Using PBE in VASP 6.6.1, we calculate the density of states near the Fermi level of 9 films with (010) faces that contain boron one at a time until we find one that reaches 0.98 states/eV per atom within 0.04 states/eV per atom.

From earlier calculations we already know the mean nearest-neighbour distance of each candidate, as listed in the following table.

```
candidate	crystal structure	film	mean nearest-neighbour distance (Å)
FeCoB2(010)	Amm2	8.6 Å	1.94
CoNiB2(010)	Amm2	7.3 Å	1.92
FeCoB(010)	Pbcm	7.5 Å	2.04
B2AsN(010)	C2/m	3.9 Å	1.55
Li3Si2B3C13(010)	–	12 Å, Si at the surface	1.60
LiBC5(010)	Amm2	3.8 Å	1.46
Li3Ge2B3C13(010)	–	12 Å, Ge at the surface	1.61
FeNiB2(010)	Amm2	8.8 Å	1.93
CoNiB(010)	Ima2	7.5 Å	2.00
```

Our choice is guided by earlier results for films with (010) faces that contain boron, in which a larger mean nearest-neighbour distance mostly went along with a higher density of states near the Fermi level. The search opens with Li3Ge2B3C13(010), whose calculated density of states near the Fermi level is 0.06 states/eV per atom. As the last result is too low, we pick FeCoB(010), whose mean nearest-neighbour distance of 2.04 Å is larger, and find 0.95 states/eV per atom. The result lies close enough to the target of 0.98 states/eV per atom, and this crystal is therefore the one sought.